The aim was to identify which of 10 crystals of space group Cmmm had a minimum direct gap of 2.2 eV within 0.1 eV. Candidates were calculated one after the other with revPBE in SIESTA 5.4.2. Earlier calculations had provided the volume per atom for every candidate, as summarised in the following table.

```
candidate,volume per atom (Å³)
Ti2SnPb3O9,13.4
HfSnO4,13.0
HfSiO4,10.5
BaCa2Ti3O9,12.4
HfGeO4,11.6
ZrTi2Pb3O9,13.5
Sr2Cl2O,25.0
ZrSiO4,10.7
ZrSiGe2O8,10.4
BaSr2Ti3O9,12.7
```

Previous results on crystals of space group Cmmm showed the volume per atom and the minimum direct gap mostly rising together, those with a larger volume per atom having a larger minimum direct gap. This guided the search. The search started with HfGeO4 and obtained 1.2 eV. The value lay below the target, and the search moved to a larger volume per atom. The candidate ZrTi2Pb3O9, with a volume per atom of 13.5 Å³, gave 2.2 eV. This crystal was accordingly the one sought, and no further candidates were examined after two runs.